This search covers 12 crystals that contain barium. The target band gap is 2.12 eV, with a tolerance of 0.09 eV. One candidate at a time is calculated with LDA, using the unnamed plane-wave code.

For every candidate, the mean atomic mass is known beforehand. The following table gives it.

```
candidate                  mean atomic mass (u)
BaC2 (R-3m)                                  54
BaTiO3 (R3m)                                 47
BaTiO3 (cubic perovskite)                    47
BaO (zinc blende)                            77
BaO (rock salt)                              77
Ba3Zn2As4 (C2/m)                             94
BaMgSbF (P4/nmm)                             76
BaSr (Cmmm)                                 112
BaMgAsF (P4/nmm)                             64
Ba2TiO4 (P4/mmm)                             55
BaScO2F (P4/mmm)                             47
Ba3N (P6_3/mcm)                             106
```

Among crystals that contain barium, a higher mean atomic mass mostly goes with a smaller band gap. Earlier results show this. We use it to choose the next candidate.

Ba3Zn2As4 is the first candidate. It gives a band gap of 0.01 eV. Since the result is too low, the next candidate has a lower mean atomic mass. It is BaTiO3 (R3m), whose mean atomic mass is 47 u. The calculation gives 2.15 eV. This crystal meets the target within the tolerance. No further candidates are needed.